This exercise finds the biaxial strain in the (0001) plane giving KZn2BCl2O3 (R32) a volume per atom of 20.23 Å³, within 0.02 Å³. All runs are PBEsol calculations in Quantum ESPRESSO. The choice of settings is limited to -1.6, -0.8, 0, +0.8 and +1.6 %.

A first run at 0 % returns 20.32 Å³. The value so far is too high. Since stretching a crystal usually gives it more volume, the next run uses −1.6 %. It gives 20.13 Å³.

A straight line through the last two points hits the target at about −0.76 %. At −0.8 %, the closest available, we obtain 20.22 Å³. The value is close enough to the target, so the search ends after three runs.